The goal is the strain along [001] under uniaxial stress at which TiO2 (I4_1/amd) has a transverse strain of 0.7 %, to within 0.1 %. Runs use PBEsol in VASP. Settings available for runs: -2.4, -1.2, +1.2 and +2.4 %. Intermediate values are not covered.

A first run at −1.2 % yields 0.3 %.

A crystal that is stretched in one direction usually shrinks across it. With the value so far too low, the search continues at −2.4 %, which yields 0.7 %.

This meets the target of 0.7 % within tolerance, and the search ends after two runs in total.